### On the strain along [1-100] under uniaxial stress required for a given minimum direct gap of WMoSe2S2 (P-6m2)

For WMoSe2S2 (P-6m2), the strain along [1-100] under uniaxial stress is sought at which the minimum direct gap comes to 0.656 eV, within 0.005 eV. Each run is a calculation with PBE in VASP. Relaxation of the crystal structures was carried out in advance with PBE+D3(BJ). The set of settings at which calculations were possible is limited to -1, -0.5, 0, +0.5 and +1 %.

The first calculation, at 0 %, gives 0.708 eV.

The value lies above the target. To establish the direction in which to proceed, a second run is made at +1 %, with the result 0.657 eV. The target is thus reached within the tolerance, and the search ends here.